### Crystals that contain tin screened by Young's modulus

Among 10 crystals that contain tin, one is sought whose Young's modulus lies within 6.00 GPa of 202.58 GPa. Each candidate is calculated in turn with WC in SIESTA. The table below lists the formation energy of each candidate, taken from earlier calculations.

| candidate | structure | formation energy (eV/atom) |
|---|---|---|
| GeSn | zinc blende | 0.02 |
| SnPb3Te4 | Pm-3m | -0.37 |
| BaSnO3 | cubic perovskite | -2.33 |
| LaSn2Pb | P4/mmm | -0.58 |
| InAu2Sn | P-6m2 | -0.14 |
| LaSnPb2 | P4/mmm | -0.52 |
| MgHgSn2As4 | I-4 | -0.15 |
| SnO2 | rutile | -1.70 |
| BaTi2SnO6 | Amm2 | -2.89 |
| Mg3SnSe4 | Pm-3m | -1.07 |

For crystals that contain tin, previous results show that the Young's modulus is mostly lower where the formation energy is higher. The next candidate is chosen with this in mind.

The search starts with MgHgSn2As4, which gives 54.56 GPa.

The result falls short of the target. The next candidate therefore has a lower formation energy: BaSnO3 (-2.33 eV/atom), which gives 241.95 GPa.

A straight line through the last two results puts the target at a formation energy of about -1.87 eV/atom. Of the remaining candidates, SnO2 (-1.70 eV/atom) comes nearest, and it gives 199.39 GPa.

The crystal sought has thus been found, and the search is complete.